**Crystals of four elements: identification of a crystal with a specified transverse speed of sound**

Task: among 10 crystals of four elements, find one with a transverse speed of sound of 4.1 km/s ± 0.1 km/s. Candidates are calculated one by one with PET-MAD-S 1.6 in UPET 0.3.1.

Candidates and their mean atomic masses, known in advance:

```
candidate    structure  mean atomic mass (u)
V3GeTe5Se         Fmm2                    94
TaNbSiGe          Pmmm                    94
AlGa3InSb5         R3m                    96
Zr3Hf2TiN6          Cm                    64
In3BiAs3P         Amm2                   101
HfNb2MoN4           Cm                    65
AlIn3Sb2As2        R3m                    96
TiTa2W2C5       I4/mmm                    84
YSc4AlN6          C2/m                    32
In2CuBiSe2       I-4m2                   110
```

The selection was guided by earlier results for crystals of four elements, according to which those with a higher mean atomic mass mostly have a lower transverse speed of sound.

In2CuBiSe2 is calculated first: 1.7 km/s.

Below target, hence a candidate with a lower mean atomic mass: HfNb2MoN4 (mean atomic mass 65 u) gives 4.1 km/s.

HfNb2MoN4 meets the target with 4.1 km/s, after two runs.